I want to know at which pressure the volume per atom of ScNbO4 (P-4m2) reaches 10.47 Å³, within 0.03 Å³. I answer this with PET-OMat-S calculations in UPET. The available runs cover 0, 3, 6 and 9 GPa and nothing in between.

The run at 0 GPa comes out at 10.98 Å³. At this point the value was too high, and it is known that pressure lowers the volume per atom. Following that, I tried 6 GPa, which gave 10.62 Å³. Drawing a straight line through the last two results puts the target at about 8.5 GPa. At 9 GPa, the nearest setting I can use, the result is 10.46 Å³. This result meets the target within the tolerance, and three runs were enough.